Which of 9 crystals that contain bismuth has a maximum zone-centre phonon frequency without LO shift of 251.19 cm⁻¹, within 3.00 cm⁻¹? The maximum zone-centre phonon frequency without LO shift is calculated for one candidate at a time. The calculations use PET-OMAD-S in UPET.

The mean atomic mass is already available for all candidates. The table gives it.

```json
[
  {"candidate": "TlBiCl4 (Cmmm)", "mean atomic mass (u)": 93},
  {"candidate": "Bi2Sb2Te3S3 (Cm)", "mean atomic mass (u)": 114},
  {"candidate": "Ca4Ag2PbBi (R-3m)", "mean atomic mass (u)": 99},
  {"candidate": "GeBi2Te2Se2 (Imm2)", "mean atomic mass (u)": 129},
  {"candidate": "ZrCu2Bi2 (P-3m1)", "mean atomic mass (u)": 127},
  {"candidate": "NbFeBi (half-Heusler)", "mean atomic mass (u)": 119},
  {"candidate": "Bi3Sb (R3m)", "mean atomic mass (u)": 187},
  {"candidate": "Ba2YBiO6 (Fm-3m)", "mean atomic mass (u)": 67},
  {"candidate": "Cd3BiP (Pmm2)", "mean atomic mass (u)": 115}
]
```

For crystals that contain bismuth, earlier results link two properties. When the mean atomic mass is higher, the maximum zone-centre phonon frequency without LO shift is mostly lower. The search follows this trend.

First comes Ca4Ag2PbBi. Its result is 176.03 cm⁻¹.

Too low. The next candidate needs a lower mean atomic mass. That is TlBiCl4, at 93 u. Its result is 252.08 cm⁻¹.

That is close enough to 251.19 cm⁻¹. So this crystal is the answer. It took two runs.